Calculations with PBEsol in the unnamed plane-wave code are used to search 11 crystals that contain manganese for one with a density of 14.5 g/cm³, within 0.3 g/cm³. Only one candidate is calculated at a time. For all candidates, the mean atomic mass is known in advance. The values are as follows.

```
candidate    structure  mean atomic mass (u)
MnNi2PtMo4      P4/mmm                  93.9
MnPd2Pt2Ru3       Pmmm                 120.1
KMnIrAs2         I-4m2                  87.2
NbMnTlCo         F-43m                 102.8
TaMnB4            Pmmm                  46.5
MnIr3Si4            R3                  93.0
MgMnC2O6           R-3                  19.9
MnNi6Pt           Pmm2                  75.3
KNaMnF4           I4mm                  27.6
Mn2PtRuAs2      Pmn2_1                  92.6
MnAl         CsCl type                  41.0
```

Earlier results for crystals that contain manganese show that those with a higher mean atomic mass mostly have a higher density. This is used to guide the choice of the next candidate.

Mn2PtRuAs2 is calculated first. The result is 10.6 g/cm³.

A value below the target calls for a crystal with a higher mean atomic mass. The choice falls on MnPd2Pt2Ru3 (120.1 u), which yields 14.5 g/cm³.

Since the target of 14.5 g/cm³ is met within the tolerance, this crystal is taken as the answer.